Among 12 crystals of three elements, one is sought whose effective electron mass equals 0.479 mₑ to within 0.050 mₑ. Candidates are calculated one by one with rev-vdW-DF2 in VASP.

The table lists the band gap of each candidate, taken from earlier calculations.

\begin{tabular}{lrr}
\hline
candidate & structure & band gap (eV) \\
\hline
SnPb2O3 & P2\_1/m & 0.52 \\
MgGeO2 & Amm2 & 1.04 \\
Cd2SO4 & P2/c & 1.58 \\
Ga2InSe3 & Cm & 0.35 \\
LaScO3 & P2/m & 2.78 \\
Zn5Ge3O8 & Cm & 0.39 \\
GaBN2 & Pmma & 2.24 \\
Sb5As3Se12 & Pm & 0.49 \\
MoTeSe & P6\_3mc & 0.65 \\
SbSCl & Pnma & 1.53 \\
CaPb2I6 & P3m1 & 2.29 \\
Sn2S3O12 & R-3 & 2.76 \\
\hline
\end{tabular}

Previous results for crystals of three elements relate the two properties. Those with a larger band gap mostly have a larger effective electron mass, and this directs the choice.

1. Ga2InSe3 is calculated first and gives an effective electron mass of 0.073 mₑ.
2. To raise the value, a candidate with a larger band gap is taken: MgGeO2, at 1.04 eV. The result is 0.445 mₑ.

The search is complete. This crystal is the one that was looked for.